Calculations with PBEsol, run in VASP, are used to find the biaxial strain in the (001) plane at which CsF (rock salt) has an effective hole mass of 1.64 mₑ to within 0.01 mₑ. Calculations are restricted to -3, -2, -1 and 0 %, with no values in between.

A first run at 0 % yields 1.81 mₑ.

An extreme setting was tried first and gave too high a value. The remaining options all lie on one side, so -2 % comes next: 1.64 mₑ.

The result is close enough to the target, and no further runs are needed.